The question was at which biaxial strain in the (001) plane the density of Sr2ZrTiO6 (P4/mcc) would reach 5.06 g/cm³, within 0.01 g/cm³. Calculations with optB88-vdW in SIESTA were used to answer it. Calculations could be performed at 0, +1, +2 and +3 %, and at these settings alone.

The search began at +3 %, where the value came out at 4.95 g/cm³. So far the result had been too low. It is known that stretching a crystal usually lowers its density. The search therefore moved to +1 %, and this gave 5.10 g/cm³. A straight line through the two most recent runs met the target at roughly +1.5 %. Since +2 % was the nearest available setting, it was taken next. It gave 5.03 g/cm³. Although the target of 5.06 g/cm³ lay between the results of the adjacent settings +1 % and +2 %, neither result fell within the tolerance. +2 % came closest, giving 5.03 g/cm³. Interpolating linearly between the two results, the target would have been reached at about +1.6 %.